The question is at which biaxial strain in the (10-10) plane the volume per atom of SiO2 (P6_222) reaches 13.72 Å³, within 0.02 Å³. I approached it with PBEsol calculations in VASP. Please keep in mind that only -1, 0, +1 and +2 % can be computed. Intermediate settings are not accessible.

At 0 %, the calculation gives 13.86 Å³.

Because stretching a crystal usually gives it more volume, and the current value is too high, the appropriate next step is -1 %. The run there gives 13.72 Å³. With the result inside the tolerance, the search stops at this point.